Take MgAl2Se2S2 (R-3m). We change its biaxial strain in the (0001) plane until the band gap is 2.82 eV, within 0.01 eV. The calculations are SCAN, done in VASP. All structures had already been relaxed with PBE+D3(BJ). The values here were calculated on those structures. There are runs at -2.4, -1.6, -0.8 and 0 %. Those are the only settings we can use.

We start at 0 %. The result is 2.85 eV. With the extreme setting yielding an excessive value in the first run, the remaining candidates all lie on a single side. The subsequent calculation at −1.6 % returns 2.77 eV.

A linear estimate from the last two points puts the target near −0.60 %. We run at −0.8 %, the closest available setting. That gives 2.82 eV. This is close enough to 2.82 eV. We are done, after three runs.

The table below lists every run described so far. They appear in the order in which they were done.

```json
[
  {"strain (%)": 0, "band gap (eV)": 2.85},
  {"strain (%)": -1.6, "band gap (eV)": 2.77},
  {"strain (%)": -0.8, "band gap (eV)": 2.82}
]
```